The question is which of 9 crystals that contain germanium has a band gap of 0.299 eV, within 0.030 eV. The band gap is calculated with LDA in SIESTA 5.4.2, for one candidate at a time.

Earlier calculations give the formation energy for every candidate. They are listed below.

| candidate | structure | formation energy (eV/atom) |
|---|---|---|
| Li2ZnGeSe2S2 | Fmm2 | -0.8489 |
| GeSnBi4Te8 | C2/m | -0.2156 |
| Si5Ge | P3m1 | 0.0066 |
| Ti2PdPtSiGe | Pmm2 | -0.8081 |
| ZnAg2GeSe2S2 | Fmm2 | -0.2933 |
| GeS2 | CdI2 type | -0.4159 |
| Si2GeC2 | R3m | 0.5726 |
| GeSn3Se8 | P-3m1 | -0.3007 |
| Sc2Ge2S5 | P-3m1 | -1.3293 |

The choice is guided by earlier results. For crystals that contain germanium, those with a higher formation energy mostly show a smaller band gap.

1. The first candidate is ZnAg2GeSe2S2. Its band gap comes out as 0.000 eV.
2. The value is too low. So the search moves to a lower formation energy. The next candidate is Li2ZnGeSe2S2 (-0.8489 eV/atom), which gives 1.163 eV.
3. A linear estimate from the last two results places the target near a formation energy of -0.4361 eV/atom. The closest remaining candidate is GeS2 (-0.4159 eV/atom). It gives 0.317 eV.

This crystal fits. Three runs were made in all.